We have 15 crystals of space group R-3m and want one with a volume per atom of 12.56 Å³, give or take 0.90 Å³. The volume per atom is calculated with PBE, using the unnamed code, for one crystal at a time. We do know one thing in advance: the mean atomic mass of each candidate, listed below.

| candidate | mean atomic mass (u) |
|---|---|
| MgSn2N2 | 57.9 |
| Ta3Si2 | 119.8 |
| SrO | 51.8 |
| K3NaTe2 | 65.9 |
| TaN | 97.5 |
| Sc2F3 | 29.4 |
| SiB5 | 13.7 |
| TaNiN2 | 66.9 |
| GdO4 | 44.2 |
| W3Sn2P | 136.7 |
| AlGa3N2 | 44.0 |
| Ga2Sb3 | 100.9 |
| AgSi | 68.0 |
| Be | 9.0 |
| RbAgBr2 | 88.3 |

Among crystals of space group R-3m, a higher mean atomic mass has mostly gone with a larger volume per atom in earlier results. This tells us where to look first. We begin with MgSn2N2, which gives 18.12 Å³. The result is above the target, so the next candidate should have a lower mean atomic mass. We take AlGa3N2, whose mean atomic mass is 44.0 u, and get 13.05 Å³. That is within the tolerance, so this crystal is the one we wanted.